The effective hole mass of AlIn2N3 (Cmc2_1) is to be brought to 0.253 mₑ, within 0.005 mₑ. The required biaxial strain in the (100) plane is found by runs with PBEsol+D3, done in SIESTA 5.4.2. Available settings: 0, +0.75, +1.5 and +2.25 %. No other settings can be run.

First, 0 % is tried. It gives 0.314 mₑ.

Too high a value was returned by the first run. That run had been made at an extreme setting. For this reason the remaining candidates all lie on one side, and +1.5 % is taken next. The result is 0.253 mₑ.

This is within the tolerance, and the search ends.